### Search among crystals that contain selenium for a target band gap

The task is to find which of 13 crystals that contain selenium has a band gap of 1.831 eV, within 0.100 eV. The band gap is calculated for one candidate at a time with HSE06 in VASP 6.6.1. The calculations were performed on structures previously relaxed with PBEsol. Candidates and their known mean atomic masses:

| candidate | structure | mean atomic mass (u) |
|---|---|---|
| ZnCdTeSe | P3m1 | 96.09 |
| ZnBe2CdTe2Se2 | Cm | 76.12 |
| InMo3Se3 | P6_3/m | 91.37 |
| Zn5Se4S | I-4m2 | 67.48 |
| La2Se2O | Pnma | 90.35 |
| GeSnSe4 | I-4 | 84.54 |
| CdHgPb6Te6Se2 | Imm2 | 154.98 |
| HgSiSe | P2_1/m | 102.55 |
| In3Ag3Te5Se | Cm | 115.42 |
| Ga2Tl2Te2SeS | Pm | 114.30 |
| NbCr2AlSe6 | R3 | 69.77 |
| Sn3Se2S | P-3m1 | 91.02 |
| Rb2Pd3Se4 | Fddd | 89.56 |

Among crystals that contain selenium, a higher mean atomic mass has mostly been found together with a smaller band gap in earlier results. This trend is used to select candidates.

The search starts with HgSiSe, which gives 0.000 eV. The result falls short of the target. The next candidate has a lower mean atomic mass: Zn5Se4S (67.48 u), which gives 2.645 eV. From a straight line through the two most recent results, the target lies at a mean atomic mass of about 78.27 u. The next run is therefore ZnBe2CdTe2Se2 (mean atomic mass 76.12 u), giving 2.331 eV. The linear estimate is a mean atomic mass of about 89.88 u. Among the candidates not yet calculated, Rb2Pd3Se4 is closest with 89.56 u. It gives 1.883 eV. The result matches the target, which identifies this crystal as the one sought and ends the search.